The question is at which biaxial strain in the (001) plane the band gap of Pb4Bi4Te5Se5 (Pm) reaches 0.761 eV, to within 0.009 eV. Calculations with VASP at the r2SCAN level are used to answer it. Before these calculations, the structures were relaxed using r2SCAN+rVV10. Calculations are, however, available only at 0, +0.8, +1.6 and +2.4 %, so the answer must be drawn from these settings alone.

At 0 %, the calculation yields 0.874 eV.
+0.8 % is taken next, because the first run, made at the outermost setting, returned a value that was too high and so left only one direction open. The value at +0.8 % is 0.821 eV.
A linear estimate from the last two points places the target near +1.71 %, so the next run is at +1.6 %, the closest setting available. It gives 0.762 eV.
The result lies within the tolerance, so no further runs are needed.